Band gap across crystals that contain bromine and choice of a crystal with the wanted value

Calculations with r2SCAN+D4 (unnamed code) were run on one candidate after the other to find which of 13 crystals that contain bromine has a band gap of 3.7 eV, with a tolerance of 0.2 eV. From earlier calculations, the mean nearest-neighbour distance is already known for every candidate. These values are collected below.

```
candidate,mean nearest-neighbour distance (Å)
RbLiBrCl (R3m),2.8888
AuBr (P4_2/ncm),2.4754
CdBrCl (Cm),2.6874
CaBr2 (Pnnm),2.8866
HC4BrN (P-1),1.3416
CuAgBr2 (P-4m2),2.5042
Cs4Br3Cl (Im-3m),3.6914
InCuBr4 (P2/m),2.6606
HgH4C3Br2N (P-1),1.5163
Rb2IBrO6 (R3m),2.0026
AcBr3 (P6_3/m),3.1992
RbLiBrF (R3m),2.6334
CuBr (zinc blende),2.4366
```

Earlier results for crystals that contain bromine show that those with a larger mean nearest-neighbour distance mostly have a larger band gap. This trend guided the choice of candidates.

1. The first candidate is CuBr, with a calculated band gap of 0.9 eV.
2. Since the value is below the target, the next choice is AcBr3, whose mean nearest-neighbour distance is larger at 3.1992 Å. The result is 4.6 eV.
3. From a straight line through the two most recent results, the target corresponds to a mean nearest-neighbour distance of roughly 3.0137 Å. The nearest remaining candidate, RbLiBrCl (2.8888 Å), gives 5.0 eV.
4. Against the expectation from the mean nearest-neighbour distance, RbLiBrCl moves the result away from the target, showing that other factors matter as well. As the value is above the target, AuBr is chosen next for its smaller mean nearest-neighbour distance of 2.4754 Å, and it gives 1.9 eV.
5. A linear estimate from the last two results places the target near a mean nearest-neighbour distance of 2.7154 Å, so CdBrCl, at 2.6874 Å the closest among those left, is calculated next. It yields 3.6 eV.

Because this result lies within the tolerance, this crystal is the one sought, identified after five runs.